We want to know the biaxial strain in the (001) plane for which the mean nearest-neighbour distance of K2NbSbO6 (P4/mmm) comes to 2.129 Å within 0.002 Å. Calculations with PBEsol, carried out in Quantum ESPRESSO, will tell us. You are limited to the settings -2.4, -1.6, -0.8 and 0 %, and no runs can be made at values in between.

The first calculation, at 0 %, yields 2.152 Å. Since the value is too high and stretching a crystal usually moves its atoms apart, there is no need to test settings on the other side. The next run, at −0.8 %, produces 2.143 Å. Fitting a straight line through the last two runs, we expect the target at about −2.04 %, so the next run is at −2.4 %, the nearest possible setting. It gives 2.117 Å. A straight line through the last two runs reaches the target at about −1.66 %. The nearest available setting is −1.6 %, and it gives 2.130 Å. This lies within the tolerance of the target, so the search ends here.